The question is which biaxial strain in its plane brings the electron affinity of GaTe (single layer) to 3.78 eV, within 0.01 eV. Each run uses r2SCAN in VASP. The search is limited to runs at -0.75, 0, +0.75 and +1.5 %.

Run one: 0 %, with 3.71 eV. One run cannot tell which way raises the value. A run at -0.75 % gives 3.68 eV. On a straight line through the last two points, the target lies at about +1.75 %. A run at the nearest setting, +1.5 %, gives 3.78 eV. That is close enough to 3.78 eV, within tolerance, so no further run is made.